### Finding a wanted shear modulus among crystals that contain titanium

Among 10 crystals that contain titanium, I searched for one with a shear modulus of 65.5 GPa, within 5.0 GPa. The calculations used r2SCAN in the unnamed plane-wave code, one candidate per run.

Earlier calculations give the formation energy of each candidate. Here they are:

| candidate | formation energy (eV/atom) |
|---|---|
| Ti3Co4Ag (R-3m) | -0.1443 |
| TiAlCu (half-Heusler) | -0.2296 |
| TiCuAg (P3m1) | 0.1421 |
| Ti2AlB (P6_3/mmc) | -0.4017 |
| TiAl2Ag (I-4m2) | -0.1562 |
| Ti3NbN4 (P4/mmm) | -1.7343 |
| Ti2CO (R-3m) | -1.9934 |
| TiTaCN (P4/mmm) | -1.2217 |
| TiNiWMo (F-43m) | -0.0316 |
| TiVSi2 (Pmmm) | -0.4203 |

Earlier results for crystals that contain titanium show that those with a higher formation energy mostly have a lower shear modulus. I used that to choose among the candidates.

TiCuAg came first. Its shear modulus is 25.9 GPa.

This falls short. Ti2AlB has a lower formation energy, -0.4017 eV/atom, so I tried it next. It gives 81.3 GPa.

The linear estimate from the last two results points to a formation energy near -0.2466 eV/atom. The closest remaining candidate is TiAlCu, with -0.2296 eV/atom. Its result is 62.6 GPa.

That settles it, after three runs in total.